Point defects in crystals that contain hafnium screened for a given change in volume per atom

Among 13 point defects in crystals that contain hafnium, we looked for a crystal with a change in volume per atom of −2.5 %, within 0.1 %. Each candidate was calculated separately with PBE+D3(BJ) in VASP.

Earlier calculations had given the distance to the site's neighbours for every candidate. The values were as follows.

| candidate | crystal structure | defect | mean distance to neighbours (Å) |
|---|---|---|---|
| HfSeS | P3m1 | V-doped, cell of 27 atoms | 2.4926 |
| HfSe2 | CdI2 type | P-doped, −1.5% biaxial strain in the (0001) plane, cell of 27 atoms | 2.5231 |
| Hf2TeSe3 | P3m1 | S-doped, cell of 24 atoms | 2.5674 |
| ZrHf2S6 | P-3m1 | Se-doped, cell of 36 atoms | 2.6627 |
| Hf3TeSe3S2 | P3m1 | P-doped, cell of 36 atoms | 2.5538 |
| HfSnTe2S2 | P3m1 | Ga-doped, −0.5% biaxial strain in the (0001) plane, cell of 24 atoms | 2.6767 |
| HfPtSnSe6 | P3m1 | Bi-doped, cell of 36 atoms | 2.8374 |
| HfSiTe | P4/nmm | 12.5% Zr | 2.8411 |
| ZrHf3Se3S5 | Pm | I-doped, cell of 24 atoms | 2.9300 |
| ZrHfSe2S2 | P3m1 | N-doped, cell of 24 atoms | 2.0673 |
| HfCl4 | P2/c | Se-doped, cell of 30 atoms | 2.7117 |
| Hf3SeS5 | P3m1 | Sb-doped, cell of 36 atoms | 2.9297 |
| Hf2Te3Se | P3m1 | Cl-doped, cell of 24 atoms | 2.7196 |

Among point defects in crystals that contain hafnium, earlier results indicated that the change in volume per atom was mostly larger where the distance to the site's neighbours was larger. The search was guided by this. First, Cl-doped Hf2Te3Se was calculated, giving a change in volume per atom of −0.4 %. That was too high, so a crystal with a smaller distance to the site's neighbours came next: V-doped HfSeS, whose distance to the site's neighbours was 2.4926 Å. It gave −2.5 %. The calculation for V-doped HfSeS gave −2.5 %, which met the target of −2.5 %. In total, two runs were needed.